For NiBi (NiAs type), the strain along [0001] under uniaxial stress is varied until the mean nearest-neighbour distance comes to 2.657 Å within 0.002 Å, with each run calculated by r2SCAN+SOC in the unnamed code. At present, the calculations can be carried out at -2, -1, 0, +1 and +2 % only.

At 0 %, the first result is 2.670 Å. The value so far is too high. Because stretching a crystal usually moves its atoms apart, the next run uses -1 %, which gives 2.657 Å. Here the result falls within the tolerance around the target 2.657 Å, and the search ends.